### Finding the biaxial strain in the (001) plane at which LuTa2InO8 (P2) reaches a target mean nearest-neighbour distance

Which biaxial strain in the (001) plane gives LuTa2InO8 (P2) a mean nearest-neighbour distance of 1.9689 Å, allowing 0.0007 Å? The answer comes from calculations with PET-OMat-S+D3(BJ), run in UPET. Runs can only be done at -1.5, 0, +1.5 and +3 %. Nothing in between is available.

Starting at +3 %, the calculation returns 1.9835 Å. The value so far is too high. Since stretching a crystal usually moves its atoms apart, the next run moves to +1.5 %, which gives 1.9791 Å. A straight line through the two latest runs crosses the target at about -2.0 %. The run at -1.5 %, nearest to this, gives 1.9687 Å. This lies within the tolerance, and the search ends.